Problem: at which strain along [001] under uniaxial stress does the mean nearest-neighbour distance of TiTaC2 (C2/m) reach 2.172 Å, to within 0.001 Å? We answer this with PBEsol calculations in SIESTA. Keep in mind that calculations are available only at 0, +0.75, +1.5 and +2.25 %, so the answer has to be one of these settings.

We start at 0 % and obtain 2.165 Å. So far the result is too low. Recall that stretching a crystal usually moves its atoms apart. Following that, we try +0.75 % next and obtain 2.172 Å. This meets the target of 2.172 Å within the tolerance, so no further runs are needed.